Which of 12 crystals that contain aluminium has a minimum direct gap of 1.1 eV within 0.2 eV? To answer this, the minimum direct gap was calculated candidate by candidate using PBE in FLEUR. Prior to these calculations, the crystal structures were relaxed with r2SCAN. Known values of the mean atomic mass for the candidates are as follows.

| candidate | mean atomic mass (u) |
|---|---|
| AlGaBN3 (P3m1) | 24.92 |
| Al2O3 (C2/m) | 20.39 |
| AlBiO3 (P6_3/mmc) | 56.79 |
| AlIn2As3 (P3m1) | 80.23 |
| AlIn2SbP2 (Imm2) | 73.39 |
| Al2GaAs3 (P3m1) | 58.08 |
| SrZrAl2O6 (P4/mmm) | 32.88 |
| ScAl3O6 (Cm) | 22.19 |
| Al3SbAs2 (I-4m2) | 58.76 |
| YAlBN3 (P3m1) | 28.12 |
| AlN (zinc blende) | 20.49 |
| Al5BN6 (R3) | 19.15 |

Among crystals that contain aluminium, a higher mean atomic mass has mostly gone with a smaller minimum direct gap in earlier results, and the selection was made accordingly.

The first candidate is Al5BN6, with a minimum direct gap of 4.5 eV. This is above the target, so a crystal with a higher mean atomic mass was chosen next: Al2GaAs3, whose mean atomic mass is 58.08 u. It gives 1.1 eV. With this result within the tolerance, the search is complete. It required two runs.